Screening crystals that contain silicon for a target formation energy

Of 9 crystals that contain silicon, the aim was to identify one with a formation energy of -2.27 eV/atom, to within 0.10 eV/atom. The formation energy was obtained with PBE in Quantum ESPRESSO 7.5, candidate by candidate. Values of the mean nearest-neighbour distance for all candidates came from earlier calculations and are shown below.

| candidate | structure | mean nearest-neighbour distance (Å) |
|---|---|---|
| HfTiSi2 | Pmmm | 2.699 |
| CrSi | zinc blende | 2.370 |
| LiSiBO4 | I-4 | 1.585 |
| CoAuSi4 | R-3m | 2.357 |
| SiSnS4 | F-43m | 2.186 |
| Mg2SiSnO6 | R3 | 1.896 |
| ZrTiSi2 | Pmm2 | 2.708 |
| In2SiGeO7 | Imma | 1.910 |
| CoNiSi2 | Pmc2_1 | 2.277 |

Previous results for crystals that contain silicon indicated that the mean nearest-neighbour distance and the formation energy mostly rose together, with a larger mean nearest-neighbour distance usually meaning a higher formation energy. This informed the selection. The first candidate was ZrTiSi2, whose formation energy came out as -0.51 eV/atom. The result was too high. A candidate with a smaller mean nearest-neighbour distance was therefore chosen, SiSnS4 at 2.186 Å, and it gave 0.14 eV/atom. The result for SiSnS4 moved away from the target, against the rule of thumb, which showed that the mean nearest-neighbour distance was not all that mattered. The search was continued. As the result lay above the target, LiSiBO4 was taken next for its smaller mean nearest-neighbour distance of 1.585 Å, and it gave -2.58 eV/atom. Since the result was too low, the next candidate was chosen with a larger mean nearest-neighbour distance. This was Mg2SiSnO6 (1.896 Å), which gave -2.31 eV/atom. This crystal therefore matched the target of -2.27 eV/atom, and the search was complete after four runs.